Calculations with PBE in the unnamed code are used to find the share of Na replaced by Hg that brings the bulk modulus of Na3SI (Pm-3m) to 22.3 GPa within 0.4 GPa. Calculations are available only at the following settings: 0, 33.3, 66.7 and 100 %.

A first calculation at 0 % yields 19.1 GPa. The opening run was placed at the end of the range and returned a value below the target. This leaves candidate settings on one side only. The run at 33.3 % follows and yields 20.5 GPa.

The linear estimate based on the last two runs is approximately 76 %. The closest setting that can be used is 66.7 %, and it yields 22.2 GPa. The result agrees with the target of 22.3 GPa within the tolerance, so no further runs are needed.